The search covers 10 crystals that contain lanthanum and looks for a band gap of 0.43 eV, allowing 0.10 eV. Candidates are calculated singly with PBEsol, using the unnamed plane-wave code.

For each candidate, the mean nearest-neighbour distance is known from previous calculations. The values are as follows.

```
candidate             mean nearest-neighbour distance (Å)
La2TaNbS8 (C2)                                       2.45
LaRuC (P4/nmm)                                       2.40
KLaZrO4 (P4/nmm)                                     2.16
LaBiTe2O (P4/nmm)                                    2.72
La3MgO (Pm-3m)                                       2.73
LaGa2Ag3O6 (C2/m)                                    2.06
LaTiNO2 (Pmma)                                       2.07
LaLuNb2S8 (I-4)                                      2.38
Ca3La3CdPb (R-3m)                                    3.48
LaAl2BiO6 (P4_2/mcm)                                 2.02
```

The choice is guided by earlier results for crystals that contain lanthanum, where the band gap is mostly smaller when the mean nearest-neighbour distance is larger. The first candidate is LaLuNb2S8, whose band gap comes out as 0.87 eV. This is too high, so the next candidate should have a larger mean nearest-neighbour distance. The choice is La2TaNbS8, whose mean nearest-neighbour distance is 2.45 Å, and it gives 0.42 eV. Since the result lies within the tolerance around the target of 0.43 eV, this crystal is the one sought, and the search is complete.